## A crystal with a target electron affinity among single layers

I wanted to find, among 8 single layers, one with an electron affinity of 5.6 eV give or take 0.1 eV. Each candidate was calculated in turn with r2SCAN in GPAW 26.7.0.

I collected the band gap of the candidates from earlier calculations in this table:

| candidate | band gap (eV) |
|---|---|
| Zr2HfTiS8 | 1.139 |
| CdH2O2 | 2.898 |
| BaIn2Te4 | 0.914 |
| ZrSn2Se6 | 0.646 |
| CdBi2Te4 | 1.074 |
| Pb8SeS7 | 2.016 |
| Bi | 0.904 |
| Al4GaInTe3Se3 | 2.177 |

In earlier results for single layers, the ones with a larger band gap mostly had a smaller electron affinity, which is what I used here.

1. I started with BaIn2Te4, which gives 5.1 eV.
2. To bring the value up, ZrSn2Se6 is chosen for its smaller band gap (0.646 eV). Result: 5.6 eV.

This is the one, and the search ends here.